Which of 12 crystals of space group Imm2 has a formation energy of −1.117 eV/atom within 0.100 eV/atom? Candidates are calculated one at a time with PBEsol in VASP.

The mean atomic mass of each candidate is already known and is listed below.

| candidate | mean atomic mass (u) |
|---|---|
| Mg3TeSeS | 51.9 |
| CrCd2Ge2 | 84.4 |
| SrCaBi | 112.2 |
| BaCaTi2O6 | 36.9 |
| TaNb3C4 | 63.5 |
| HfTi3 | 80.5 |
| AlGaIn6Sb6P2 | 98.6 |
| Zn3Be2O5 | 29.4 |
| Ta3Nb2Si2C3 | 82.1 |
| Cs2NF | 74.7 |
| ZrHfTiSiO8 | 39.5 |
| VIr4W3 | 171.4 |

Among crystals of space group Imm2, mean atomic mass and formation energy mostly rise together in earlier results: a higher mean atomic mass goes with a higher formation energy. The search uses this. Ta3Nb2Si2C3 is calculated first. Its formation energy is −0.161 eV/atom. Since the value exceeds the target, Mg3TeSeS is chosen next for its lower mean atomic mass of 51.9 u. Result: −1.121 eV/atom. This crystal is the one sought. The search is complete.